For Ba2HfTiO6 (P4/mmm), the mean nearest-neighbour distance depends on the strain along [001] under uniaxial stress. The aim is a mean nearest-neighbour distance of 2.169 Å, within 0.001 Å. We calculate it with PBEsol in the unnamed plane-wave code. Only the settings -1.5, -0.75, 0, +0.75 and +1.5 % can be computed. Values between them are not available.

The first run, at 0 %, gives 2.165 Å. So far the result is too low. It is known that stretching a crystal usually moves its atoms apart. The search therefore moves to +1.5 %. The value there is 2.173 Å. The last two runs define a straight line. It meets the target at roughly +0.75 %. The closest setting available is +0.75 %, with a result of 2.169 Å. That value falls within the tolerance, and the search stops here.